The question is which of 11 films with (101) faces has a work function of 3.7 eV, within 0.1 eV. The work function is calculated with LDA in VASP, for one candidate at a time.

For each candidate, the mean nearest-neighbour distance is already known from earlier calculations. The following table gives these values.

```
candidate        crystal structure                     film  mean nearest-neighbour distance (Å)
Hf2Si(101)                       –  10 Å, Si at the surface                                2.671
Fe2B(101)                   I4/mcm                    6.3 Å                                2.039
NiCu(101)                   P4/mmm                   10.0 Å                                2.416
Hf10Si3Ge2(101)                  –  10 Å, Ge at the surface                                2.682
AlNi2Cu(101)                     –   8 Å, Al at the surface                                2.429
Hf10Al2Si3(101)                  –  10 Å, Al at the surface                                2.689
Mg2Ni(101)                  I4/mcm                    5.9 Å                                2.468
Hf10Ga2Si3(101)                  –  10 Å, Ga at the surface                                2.683
Ta2Ni(101)                  I4/mcm                    3.8 Å                                2.463
CuO(101)                  P4_2/mmc                    7.5 Å                                1.836
Ni2CuAg(101)                     –   8 Å, Ag at the surface                                2.417
```

Among films with (101) faces, the mean nearest-neighbour distance and the work function mostly move in opposite directions. So a larger mean nearest-neighbour distance points to a smaller work function. This guides the next choice. The first candidate is CuO(101). Its work function comes out as 5.7 eV. This lies above the target. A crystal with a larger mean nearest-neighbour distance is tried next: Hf2Si(101), at 2.671 Å. The result is 3.7 eV. The value is close enough to 3.7 eV. This crystal is therefore the answer.